Which of 10 crystals that contain rhenium reaches a formation energy of -0.39 eV/atom, within 0.04 eV/atom, is settled by calculation. With rev-vdW-DF2 in VASP, the candidates are treated one at a time.

Earlier calculations give the mean nearest-neighbour distance of every candidate. These values are collected in the following table.

```json
[
  {"candidate": "ReTeSe", "structure": "R3m", "mean nearest-neighbour distance (Å)": 2.594},
  {"candidate": "TiReS4", "structure": "P-3m1", "mean nearest-neighbour distance (Å)": 2.412},
  {"candidate": "Re3WTe8", "structure": "Imm2", "mean nearest-neighbour distance (Å)": 2.696},
  {"candidate": "PdReS4", "structure": "P2/m", "mean nearest-neighbour distance (Å)": 2.384},
  {"candidate": "Re3WTe5Se3", "structure": "P3m1", "mean nearest-neighbour distance (Å)": 2.640},
  {"candidate": "Ta3ReS8", "structure": "P-6m2", "mean nearest-neighbour distance (Å)": 2.454},
  {"candidate": "ReMoTe2S2", "structure": "Pmn2_1", "mean nearest-neighbour distance (Å)": 2.505},
  {"candidate": "ReWSe2S2", "structure": "Pm", "mean nearest-neighbour distance (Å)": 2.446},
  {"candidate": "ReSnSe4", "structure": "P-3m1", "mean nearest-neighbour distance (Å)": 2.633},
  {"candidate": "Re2Te3Se", "structure": "P3m1", "mean nearest-neighbour distance (Å)": 2.647}
]
```

The choice is guided by what earlier results show for crystals that contain rhenium: a larger mean nearest-neighbour distance usually comes with a higher formation energy. We begin with Re2Te3Se and obtain 0.16 eV/atom. Since the value is too high, the next candidate is ReMoTe2S2, with a smaller mean nearest-neighbour distance of 2.505 Å. Its result is -0.39 eV/atom. This crystal is therefore the one we were looking for.